Finding the strain along [0001] under uniaxial stress that gives HfSeS (P3m1) a wanted volume per atom

Using PBE+D3(BJ) in VASP, we look for the strain along [0001] under uniaxial stress at which the volume per atom of HfSeS (P3m1) comes to 23.2 Å³, with a tolerance of 0.1 Å³. The calculations are possible at 0, +1.5, +3 and +4.5 % and at no other setting.

We start at 0 % and obtain 22.9 Å³. So far the result is too low. We know that stretching a crystal usually gives it more volume. This points to +1.5 %, which yields 23.2 Å³. The result falls within the tolerance, so no further run is needed.